## Finding the biaxial strain in the (001) plane at which Si5GeN8 (Pm) has the desired minimum direct gap

For Si5GeN8 (Pm), the biaxial strain in the (001) plane is sought at which the minimum direct gap equals 4.25 eV to within 0.03 eV. The calculations use PBEsol in SIESTA. Before these calculations, the structures were relaxed with r2SCAN, which is not the method used here. The available settings are limited to -2, -1, 0, +1 and +2 %, and no runs can be made at other values.

The initial run at +1 % gives a value of 3.97 eV. This is too low. One run does not show which direction to take, so a second run is made at 0 %. It gives 4.11 eV.

From a straight line through the last two points, about -1.0 % is expected to meet the target. The nearest setting is -1 %, and it gives 4.23 eV. This value meets the tolerance, and no further runs are needed.